Screening films with (11-20) faces for a target electron affinity

Which of 11 films with (11-20) faces has an electron affinity of 4.2 eV, within 0.1 eV? The electron affinity is calculated for one candidate at a time with PBE in CP2K 2026.2. Before these calculations, all structures had been relaxed with PBEsol.

For each candidate, earlier calculations provide the band gap:

```
candidate           crystal structure   film  band gap (eV)
GeSn3C2(11-20)                   P3m1  3.8 Å          0.634
Ga3SbAs2(11-20)                  P3m1  4.1 Å          1.304
GaIn4SbAs4(11-20)                 R3m  6.5 Å          0.317
ScAlMgO4(11-20)                   R3m  6.5 Å          3.728
CaMgTe2(11-20)                   P3m1  7.1 Å          2.254
ZnCd2Te2S(11-20)                 P3m1  6.5 Å          1.716
CaCuP(11-20)                 P6_3/mmc  6.0 Å          0.522
Hf2NiPtGe2(11-20)                 R3m  4.2 Å          0.264
NaYSO(11-20)                     P3m1  6.4 Å          2.577
Ge2SnTe2Se(11-20)                P3m1  8.3 Å          0.663
Al3Ga2As3P2(11-20)                R3m  7.9 Å          1.147
```

For films with (11-20) faces, earlier results point to a trend: a larger band gap mostly comes with a smaller electron affinity. The choice of candidates follows it.

Starting with ScAlMgO4(11-20), the calculation gives 2.0 eV.

Too low. Moving to a smaller band gap, the next choice is Al3Ga2As3P2(11-20) (1.147 eV), which yields 4.3 eV.

That is close enough to 4.2 eV, so the search stops after two runs.